### On the dependence of the lattice parameter b of HgCdSe2 (Pmn2_1) on share of Hg replaced by Zn

At which share of Hg replaced by Zn does the lattice parameter b of HgCdSe2 (Pmn2_1) reach 8.798 Å, within 0.020 Å? Calculations with PBE in the unnamed plane-wave code are used to answer this. Calculations are available at 0, 25, 50, 75 and 100 % and at no other settings.

We begin at 75 %, where the calculation yields 8.544 Å. With only one value, and that one below the target, the direction of the next step is not yet known. A run at 100 % is therefore added, giving 8.464 Å. Because that step led away from the target, the next run goes to the other side, at 50 %. It gives 8.630 Å. The change was right in direction but too small. A run at 25 %, further along, yields 8.709 Å. That step was in the right direction, though too short. Going on to 0 % gives 8.804 Å. That is close enough to the target of 8.798 Å, so no further run is needed. Between the calculated points, interpolation gives about 1.6 % as the setting for exactly 8.798 Å.